A search over the pressure for a given lattice parameter b of Cu3Ag3SnSb (Pmm2)

For Cu3Ag3SnSb (Pmm2), the question was which pressure would bring the lattice parameter b to 5.725 Å, within 0.010 Å. Runs with PBEsol in VASP were made to settle it. The available settings were 0, 4, 8 and 16 GPa, and no calculations were made between or beyond them.

The first run, at 0 GPa, gave 5.793 Å. The result so far was too high. Since pressure usually shortens the lattice parameters, the next run used 8 GPa, which gave 5.670 Å.

According to a straight line through the two latest points, the target lay near 4.4 GPa. A run at 4 GPa, as close to this as possible, gave 5.726 Å. The result was close enough to 5.725 Å, within the tolerance, and the search stopped here.